### A wanted lattice parameter a for Se (P3_221): finding the right share of Se replaced by Te

A value of the share of Se replaced by Te is looked for at which the lattice parameter a of Se (P3_221) lies within 0.001 Å of 4.176 Å. The calculations are done in UPET 0.3.1 with PET-OMat-S+D3(BJ). The choice of settings is limited, since a run can be set up only at 0, 1.85, 3.7 and 5.56 %.

First, the calculation is run at 1.85 %, giving 4.185 Å. Since the value is too high and the right direction is not yet known, a second run is made at 0 %. This gives 4.176 Å. The required accuracy has been reached, and the search is finished with two runs.